Search over share of Pt replaced by Sn for a target lattice parameter a of In2Pt (antifluorite)

The aim was to find the share of Pt replaced by Sn at which the lattice parameter a of In2Pt (antifluorite) reached 6.444 Å, within 0.007 Å. Each run was an r2SCAN calculation in VASP 6.6.1. No runs were possible at settings other than 0, 6.25, 12.5 and 25 %.

The first run, at 25 %, gave 6.551 Å.

The value from the first run, made at the edge of the available settings, was too high. This left settings on one side only. 12.5 % came next and gave 6.479 Å.

From the last two runs, a linear estimate placed the target near 6.4 %. The closest setting that could be used was 6.25 %, where the value was 6.444 Å.

The result matched the target of 6.444 Å within the tolerance, and no further runs were made.